This section determines, by calculation with PBEsol in the unnamed code, the biaxial strain in the (100) plane that gives LuScSi2O7 (C2) an effective electron mass of 2.388 mₑ to within 0.020 mₑ. At settings other than 0, +1.2, +2.4 and +3.6 %, no runs could be done.

At 0 %, the first calculation yields 2.030 mₑ. At the outermost setting the first result falls short of the target. The remaining candidates all lie on one side of it, so +2.4 % follows, with the result 2.233 mₑ.

A straight line fitted through the two latest points meets the target near +4.2 %. The closest setting available, +3.6 %, yields 2.387 mₑ. Since this value satisfies the tolerance, the search terminates after three runs.